Finding the biaxial strain in the (0001) plane that gives LiAlO2 (R-3m) a chosen in-plane stress

This part searches for a value of the biaxial strain in the (0001) plane that brings the in-plane stress of LiAlO2 (R-3m) to -14.8 GPa. Results within 1.0 GPa count as a match. The method is rSCAN, and the program is VASP. Results can be computed for -2.4, -1.2, +1.2 and +2.4 %, but not for any other setting.

A first run is made at -1.2 %. It gives -6.8 GPa. So far the result is too high. Since more stretching needs more tensile stress, the next setting should be -2.4 %. The run with -2.4 % gives -14.4 GPa. The result matches -14.8 GPa within the tolerance. So the search stops after two runs.